The target was a substitution energy of 1.5 eV, within 0.1 eV, and the candidates were 12 germanium-doped crystals. I calculated them one at a time with PBEsol in VASP 6.6.1. The distance to the site's neighbours of each candidate was already known from earlier calculations:

```
candidate	crystal structure	defect	mean distance to neighbours (Å)
Nb6As5P	C2	Ge-doped, cell of 36 atoms	2.6254
Hg6Si2O7	C2/m	Ge-doped, cell of 30 atoms	1.7565
Sc3AlN4	R-3m	Ge-doped, cell of 32 atoms	2.0990
Al3Sb2As	P3m1	Ge-doped, cell of 24 atoms	2.6375
Al2SiO5	Pnnm	Ge-doped, cell of 32 atoms	2.0822
Al2InAs3	C222	Ge-doped, cell of 24 atoms	2.5048
Ag3As	P6_3cm	Ge-doped, cell of 24 atoms	2.7983
Be4NiSi	F-43m	Ge-doped, cell of 48 atoms	2.5361
ZrTiCN	R3m	Ge-doped, cell of 32 atoms	2.4249
Rb3Sb	P6_3/mmc	Ge-doped, cell of 24 atoms	3.9179
GaBP2	P3m1	Ge-doped, cell of 36 atoms	2.2812
Al3Ga	Cmmm	Ge-doped, cell of 32 atoms	2.8782
```

Among germanium-doped crystals, earlier results showed distance to the site's neighbours and substitution energy mostly moving in opposite directions: a larger distance to the site's neighbours usually meant a lower substitution energy. This guided the choice.

First I calculated Ge-doped Sc3AlN4. Its substitution energy was 2.9 eV.

Since the value was too high, I went for Ge-doped Be4NiSi, with a larger distance to the site's neighbours of 2.5361 Å. It came out at 0.6 eV.

From a linear estimate based on the last two results, the target corresponded to a distance to the site's neighbours of roughly 2.3651 Å. The closest remaining candidate was Ge-doped ZrTiCN, at 2.4249 Å, which gave 3.2 eV.

That was too high, so I took a crystal with a larger distance to the site's neighbours next: Ge-doped Al2InAs3, with a distance to the site's neighbours of 2.5048 Å. It gave 1.5 eV.

The result was within the tolerance, so the search among the crystals ended here after four runs.